I search for the share of Zr replaced by Sn that gives Zr3GeO8 (I-42m) a density of 6.83 g/cm³, within 0.05 g/cm³. The runs use rigid-ion Morse in LAMMPS. I can run the calculations at 0, 33.3, 66.7 and 100 % and at no other settings.

Starting at 66.7 %, I get a value of 6.67 g/cm³. The value is too low. With only one run I cannot tell the direction, so I try 33.3 % next and get 6.34 g/cm³. That moves away from the target, so I turn around and run 100 %. It gives 6.86 g/cm³. This lies within the tolerance, so I stop the search.